Using VASP with PBE, runs at several settings were made to find the biaxial strain in the (001) plane at which the volume per atom of Si2GeN4 (Pm) is 11.71 Å³, within 0.02 Å³. Only the settings 0, +1, +2 and +3 % were available for the runs.

At +1 %, the first calculation gives 11.41 Å³. Physics gives a clear hint here: stretching a crystal usually gives it more volume. With the value too low, the next setting to try was +2 %, and it produced 11.56 Å³. The last two runs give a straight line that meets the target at roughly +3.0 %, and the run at the closest available setting, +3 %, gives 11.70 Å³. This is close enough to the target of 11.71 Å³, so the search ended after three runs.